The question addressed was at which biaxial strain in the (001) plane the volume per atom of GaAlN2 (P-4m2) attains 11.091 Å³, within 0.020 Å³. It was answered by PBEsol calculations performed with the unnamed plane-wave code. Calculations can be performed only at the following settings: -2, -1, 0, +1 and +2 %.

A first calculation was made at 0 %, yielding 10.921 Å³. A value that is too low has been obtained up to this point. Since stretching a crystal usually gives it more volume, the setting +1 % is selected next, and the result is 11.014 Å³. A linear estimate from the two most recent runs gives about +1.8 %. Since +2 % is the nearest available setting, it was used. The result was 11.099 Å³. The tolerance is met, and the search is concluded with three runs in total.